The task is to find a crystal with an ionisation energy of 7.665 eV, within 0.090 eV, among 10 films with (100) faces. The ionisation energy of each candidate is computed separately with revPBE in SIESTA. The crystal structures were relaxed beforehand with PBEsol.

Earlier calculations give the following values of band gap for the candidates.

```
candidate	crystal structure	film	band gap (eV)
ZrO2(100)	P2_1/c	5.1 Å	3.40
Zr2SO3(100)	–	10 Å, S at the surface	1.42
TiWO4(100)	Imm2	4.0 Å	0.44
ZrTiO4(100)	C2/m	15.2 Å	1.93
MgGeO3(100)	C2/m	6.2 Å	3.74
Si2GeC(100)	Pmn2_1	10.1 Å	0.30
Pb4TeSe3(100)	C2/m	7.1 Å	0.33
Zr2SeO3(100)	–	10 Å, Se at the surface	0.74
ZnBeGeSnP4(100)	I-4	13.5 Å	0.15
HfSiO4(100)	Pmn2_1	4.5 Å	3.04
```

Earlier results for films with (100) faces show that those with a larger band gap mostly have a higher ionisation energy. This guides the choice of the next candidate. We begin with HfSiO4(100) and obtain 6.165 eV. This is too low, so a crystal with a larger band gap is tried next: MgGeO3(100), whose band gap is 3.74 eV. It gives 7.630 eV. The search therefore ends with this crystal.